The goal is to find, among 10 crystals of space group F-43m, a crystal with a density of states near the Fermi level of 0.417 states/eV per atom. A deviation of 0.020 states/eV per atom is accepted. The density of states near the Fermi level of each candidate is computed separately with PBE in FLEUR. Structural relaxation was done separately, using r2SCAN. The known mean atomic mass of each candidate is given in the following table.

| candidate | mean atomic mass (u) |
|---|---|
| InAuPdSn | 134 |
| Li2AuSb | 83 |
| Mg2InTl | 92 |
| Mg2GaTl | 81 |
| AuHg2Bi | 202 |
| Mg2AlTl | 70 |
| InAuPdSb | 135 |
| KSrNbWO6 | 50 |
| SrNbTlWO6 | 66 |
| InAuPdBi | 157 |

Within crystals of space group F-43m, the mean atomic masses and densities of states near the Fermi level from earlier results mostly rise together. A higher mean atomic mass thus points to a higher density of states near the Fermi level. This guides which candidate is tried next.

The search begins with Mg2GaTl, which gives a density of states near the Fermi level of 0.390 states/eV per atom.

The value is below the target. The next candidate needs a higher mean atomic mass. Li2AuSb has 83 u and gives 0.083 states/eV per atom.

Contrary to expectation, Li2AuSb moved the result away from the target. The mean atomic mass is only a rough guide. With the result below the target, InAuPdBi is selected next for its higher mean atomic mass of 157 u. This yields 0.848 states/eV per atom.

This is too high. A crystal with a lower mean atomic mass is next: Mg2InTl, with 92 u. It gives 0.400 states/eV per atom.

This crystal fulfils the target of 0.417 states/eV per atom. The search is complete.